We look for a crystal among 11 crystals that contain lithium whose volume per atom is 15.993 Å³, to within 0.600 Å³. Each candidate is calculated in turn, using PET-MAD-S 1.6 in UPET 0.3.1. The known mean atomic mass of each candidate is given in the following table.

| candidate | structure | mean atomic mass (u) |
|---|---|---|
| BaLiF3 | cubic perovskite | 40 |
| LiPt | WC type | 101 |
| Li2CuSb | F-43m | 50 |
| CsRbLiInCl6 | F-43m | 55 |
| Li2Au | I4/mcm | 70 |
| LiAg | NiAs type | 57 |
| Li2La | P6/mmm | 51 |
| LiCuHgPbTe4 | I-4 | 124 |
| LiZnN | P4_2/mmc | 29 |
| Li5Sn7 | I4mm | 72 |
| Na3Li3Bi2 | P3m1 | 63 |

Within crystals that contain lithium, the mean atomic masses and volumes per atom from earlier results mostly rise together. A higher mean atomic mass thus points to a larger volume per atom. This guides which candidate is tried next.

We start with BaLiF3. The calculation gives 12.630 Å³.

Too low, so we move to a higher mean atomic mass. The candidate is Li2La, at 51 u. The calculation yields 26.538 Å³.

The target is estimated at a mean atomic mass of about 43 u by a straight line through the last two points, and Li2CuSb, with 50 u, is the closest remaining choice. It gives 15.555 Å³.

This crystal fulfils the target of 15.993 Å³. The search is complete.